MgZn2O3 (P3m1): determination of the biaxial strain in the (0001) plane required for a specified mean nearest-neighbour distance

This memo sets out a search for the biaxial strain in the (0001) plane giving MgZn2O3 (P3m1) a mean nearest-neighbour distance of 1.995 Å within 0.001 Å, using PBE calculations in VASP. For this study, calculations are possible at -0.75, 0, +0.75 and +1.5 % and at no other setting.

The initial run was made at +0.75 % and gave 2.000 Å. With the current result too high, the search moves to 0 %, because stretching a crystal usually moves its atoms apart. The new value is 1.995 Å. The value falls within tolerance, which concludes the search after two runs.